Share of In replaced by Al as a control parameter for the Young's modulus of InN (zinc blende)

The question is at which share of In replaced by Al the Young's modulus of InN (zinc blende) reaches 205 GPa, within 6 GPa. We answer it with PBEsol calculations in VASP 6.6.1. In this protocol, the allowed settings are fixed to 25, 50, 75 and 100 %. Intermediate settings cannot be run.

The starting point is 25 %, with a result of 170 GPa.

We started at the edge of the range of settings, and the value obtained there falls short of the target. This leaves only one side open. The second step therefore takes 50 %, and the calculation returns 204 GPa.

This lies within the tolerance around the target of 205 GPa, so the search ends after two runs.